Screening crystals of space group Cmmm for a crystal with a given minimum direct gap

Which of 9 crystals of space group Cmmm has a minimum direct gap of 2.6 eV, within 0.1 eV? We answer this by calculating candidates one by one with PBEsol in VASP 6.6.1. The following table gives the formation energy of the candidates, as found in earlier calculations.

```json
[
  {"candidate": "La2YAl3O9", "formation energy (eV/atom)": -3.4114},
  {"candidate": "Mg3ZnF8", "formation energy (eV/atom)": -3.2512},
  {"candidate": "ZrTi2Pb3O9", "formation energy (eV/atom)": -2.4384},
  {"candidate": "CaHgF4", "formation energy (eV/atom)": -2.6361},
  {"candidate": "RbKAl2H8", "formation energy (eV/atom)": -0.1842},
  {"candidate": "La2LuTaO7", "formation energy (eV/atom)": -3.3497},
  {"candidate": "ZnPt3O6", "formation energy (eV/atom)": -0.8046},
  {"candidate": "NaAsF4", "formation energy (eV/atom)": -2.2463},
  {"candidate": "ZrTiO4", "formation energy (eV/atom)": -3.2801}
]
```

Earlier results for crystals of space group Cmmm show that those with a higher formation energy mostly have a smaller minimum direct gap. This guides the choice of the next candidate.

The first candidate is Mg3ZnF8, and its minimum direct gap comes out as 5.7 eV.

Being above the target, this points to a higher formation energy, so we try RbKAl2H8 at −0.1842 eV/atom. It yields 2.3 eV.

A linear estimate from the last two results suggests a formation energy near −0.4548 eV/atom. The closest remaining candidate is ZnPt3O6, at −0.8046 eV/atom, which yields 0.3 eV.

Contrary to the rule of thumb, ZnPt3O6 takes us further from the target. The formation energy alone does not decide the outcome. Being below the target, this points to a lower formation energy, so we try CaHgF4 at −2.6361 eV/atom. It yields 2.5 eV.

This crystal is the one we were looking for, found after four runs.